Goal: find among 13 crystals that contain lithium a crystal whose longitudinal speed of sound is 5.171 km/s, within 0.100 km/s. Each candidate was calculated separately with PBEsol in GPAW. Values of mean nearest-neighbour distance for all candidates were available from earlier calculations:

```
candidate	structure	mean nearest-neighbour distance (Å)
LiPb	P4/mmm	3.04
LiAlSn	half-Heusler	2.77
Li2AlAg	F-43m	2.71
LiH	rock salt	2.00
Li2AlPd	F-43m	2.62
LiInSi	half-Heusler	2.68
Li6BiAs	P4/mmm	2.74
CsLiS	P6_3/mmc	2.83
Li2Ga2Te3Se	Fmm2	2.53
Li4Ga4SiGe3	P-43m	2.57
LiCl	zinc blende	2.37
LiGa3	Cu3Au type	2.84
LiGaSi	half-Heusler	2.55
```

For crystals that contain lithium, earlier results indicated that the longitudinal speed of sound is mostly lower where the mean nearest-neighbour distance is larger. The choice was guided by this.

We started with LiGaSi, which gave 6.011 km/s. The value was above the target. We moved to a larger mean nearest-neighbour distance and took LiInSi (2.68 Å), which gave 5.191 km/s. With 5.191 km/s, LiInSi met the target of 5.171 km/s. The search took two runs.